A target band gap among sheets that contain selenium

This part of the data set looks for a crystal among 9 sheets that contain selenium whose band gap is 1.355 eV, to within 0.080 eV. Candidates are calculated one after the other with r2SCAN+D3(BJ) in GPAW. Values of the mean nearest-neighbour distance for all candidates, taken from earlier calculations, appear in the following table.

\begin{tabular}{lrr}
\hline
candidate & form & mean nearest-neighbour distance (Å) \\
\hline
GaInTeSe & turned 180°, Te over Se & 2.6277 \\
GeSn3Se8 & single layer & 2.6435 \\
TaPtTe2Se2 & 2 layers & 2.5822 \\
Ga6Te2Se3S & single layer & 2.4463 \\
VSe2 & single layer & 2.4750 \\
GaSe & turned 180°, Se over a hollow & 2.4458 \\
GeSnBi4Se8 & 2 layers & 2.8166 \\
GeTeSe & 4 layers & 2.6469 \\
HfWSe4 & single layer & 2.5748 \\
\hline
\end{tabular}

The choice of candidates followed a trend seen in earlier results for sheets that contain selenium, where a larger mean nearest-neighbour distance mostly comes with a smaller band gap.

The first candidate is Ga6Te2Se3S, which gives 2.396 eV.

Since the value lies above the target, the search moves to a larger mean nearest-neighbour distance and takes HfWSe4 (2.5748 Å), which yields 0.000 eV.

According to a linear estimate based on the last two results, a mean nearest-neighbour distance of about 2.5021 Å should meet the target. Of the remaining candidates, VSe2 lies closest at 2.4750 Å, and the calculation returns 0.000 eV.

The search ended after three runs without a match. Taken together, the results so far and the rule that guided the search point to a crystal with a mean nearest-neighbour distance between 2.4463 Å and 2.4750 Å, but none of the untried candidates falls in that range. The closest result was that of Ga6Te2Se3S, at 2.396 eV.